Calculations with HSE06 in PySCF are used to find out at which strain along [0001] under uniaxial stress the minimum direct gap of SiGe3 (P3m1) equals 0.579 eV, to within 0.006 eV. Before these calculations, the structures had been relaxed with a different method, PBEsol. Calculations are possible at -1.5, -1, -0.5 and 0 %. Settings in between these values are not covered.

At -1 %, the first calculation gives 0.540 eV. The value is too low. Since one run alone does not tell which direction raises it, a second run follows at -0.5 %, giving 0.581 eV. This result is within the tolerance, so the search ends here.